The search looks among 13 crystals of space group C2/m for one with a maximum zone-centre phonon frequency without LO shift of 125 cm⁻¹, within 20 cm⁻¹. Candidates are calculated one by one with PBE in the unnamed plane-wave code.

Earlier calculations give the mean nearest-neighbour distance for every candidate, as listed below.

| candidate | mean nearest-neighbour distance (Å) |
|---|---|
| Ca4NbPS8 | 2.5186 |
| InAuSn | 2.8867 |
| FePd | 2.5540 |
| Sc3AlN4 | 2.1751 |
| Hf2TiWC4 | 2.2175 |
| CuAgPd2 | 2.7087 |
| Y2Sc2InN5 | 2.3044 |
| GdGa3O6 | 1.9208 |
| Ta4NbC5 | 2.2270 |
| Nb3Cr2N5 | 2.1016 |
| MnGa2FeF10 | 1.9148 |
| Ga2O3 | 1.8878 |
| Y2Si2O7 | 1.7552 |

Earlier results for crystals of space group C2/m show that those with a larger mean nearest-neighbour distance mostly have a lower maximum zone-centre phonon frequency without LO shift. This trend guided the choice of candidates. The first candidate is Y2Si2O7, with a maximum zone-centre phonon frequency without LO shift of 1040 cm⁻¹. The result exceeds the target. InAuSn, whose mean nearest-neighbour distance is larger at 2.8867 Å, follows and gives 121 cm⁻¹. This is the crystal sought. The search took two runs.